Reaching a chosen density in TaAgW3 (Cm) by adjusting pressure

The question here concerns TaAgW3 (Cm): what pressure brings its density to 17.721 g/cm³, give or take 0.020 g/cm³? Calculations with PBEsol, carried out in VASP 6.6.1, provide the answer. Runs can be made at 0, 2.5, 5 and 7.5 GPa, but not at values in between or beyond these.

At 0 GPa, the initial run gives a value of 17.232 g/cm³. The result up to this point is too low. It is known that pressure raises the density, so the setting has to be shifted accordingly, and with 2.5 GPa the calculation gives 17.399 g/cm³. A linear estimate from the last two runs places the target at roughly 7.3 GPa, so the next run is at the nearest available setting, 7.5 GPa. It gives 17.719 g/cm³. This lies within the tolerance of the target, so the search ends here.